### Control of the c-axis product of resistivity and mean free path of ScB2 (P6/mmm) through the pressure

Using PBEsol in the unnamed plane-wave code, we searched for the pressure at which ScB2 (P6/mmm) has a c-axis product of resistivity and mean free path of 10.95 ×10⁻¹⁶ Ω m², within 0.01 ×10⁻¹⁶ Ω m². Only 0, 1.5, 3 and 6 GPa are available as settings for the runs.

We started at 1.5 GPa. This gives 10.92 ×10⁻¹⁶ Ω m².
The value is too low, and one run does not show which way to go. A run at 0 GPa gives 10.95 ×10⁻¹⁶ Ω m².
The result is close enough to 10.95 ×10⁻¹⁶ Ω m², so no further runs were needed.